# Tuning the mean nearest-neighbour distance of MgZn3O4 (Pm) through the biaxial strain in the (010) plane

To find the biaxial strain in the (010) plane at which MgZn3O4 (Pm) attains a mean nearest-neighbour distance of 1.9721 Å, within 0.0010 Å, we performed a series of rigid-ion Morse calculations with LAMMPS. Since runs are possible only at -0.75, 0, +0.75 and +1.5 %, the answer is restricted to these values.

At 0 %, the initial run gives 1.9643 Å. It is known that stretching a crystal usually moves its atoms apart. As the current result was too low, this pointed to +0.75 % as the next setting, and the run there gave 1.9697 Å. The last step moved the value in the right direction but not far enough, so we continued to +1.5 %, which gives 1.9749 Å. The target of 1.9721 Å falls between the results obtained at +0.75 % and +1.5 %, which are neighbours among the available settings. Neither result is within the tolerance, however, and the search therefore found no setting. The closest is +0.75 %, which gave 1.9697 Å, while linear interpolation puts the crossing at about +1.10 %.